Here is how I searched the 12 crystals that contain tin for one with an elastic constant C12 of 166.9 GPa, to within 5.0 GPa. Each elastic constant C12 was calculated separately with SevenNet-l3i5 in SevenNet.

The following table gives the volume per atom of all the candidates, as found in earlier calculations.

```json
[
  {"candidate": "CuAuPtSn", "structure": "F-43m", "volume per atom (Å³)": 17.027},
  {"candidate": "Ba2ScSnO6", "structure": "Fm-3m", "volume per atom (Å³)": 14.894},
  {"candidate": "CaZrCu2Sn2", "structure": "R3m", "volume per atom (Å³)": 21.625},
  {"candidate": "CaZrPd2Sn2", "structure": "R3m", "volume per atom (Å³)": 23.726},
  {"candidate": "InAg9SnSb", "structure": "P4mm", "volume per atom (Å³)": 19.553},
  {"candidate": "CuPd2Sn3", "structure": "R-3c", "volume per atom (Å³)": 20.305},
  {"candidate": "Zn3Sn2PbP6", "structure": "P-4m2", "volume per atom (Å³)": 23.891},
  {"candidate": "CoCu3Sn4", "structure": "P-3m1", "volume per atom (Å³)": 18.582},
  {"candidate": "HfSnO4", "structure": "P-42_1m", "volume per atom (Å³)": 12.688},
  {"candidate": "SrCaSn2O6", "structure": "P4/mmm", "volume per atom (Å³)": 13.671},
  {"candidate": "Mn3Fe3Sn2", "structure": "P-6m2", "volume per atom (Å³)": 13.703},
  {"candidate": "Ni4SiSn", "structure": "P-6m2", "volume per atom (Å³)": 12.368}
]
```

Earlier results for crystals that contain tin show that those with a larger volume per atom mostly have a lower elastic constant C12, and I used this to guide the choice.

For CuPd2Sn3, the first one I calculated, the result was 97.0 GPa. Since the result was below the target, I moved to Mn3Fe3Sn2, with a smaller volume per atom of 13.703 Å³, and got 131.9 GPa. Being too low, the result pointed to a crystal with a smaller volume per atom. That was Ni4SiSn, at 12.368 Å³, with a result of 219.1 GPa. A linear estimate from the last two results gives a volume per atom of roughly 13.167 Å³, so I took HfSnO4, the nearest of those left at 12.688 Å³, and got 166.2 GPa. That makes this crystal the one being looked for, and the search stops here.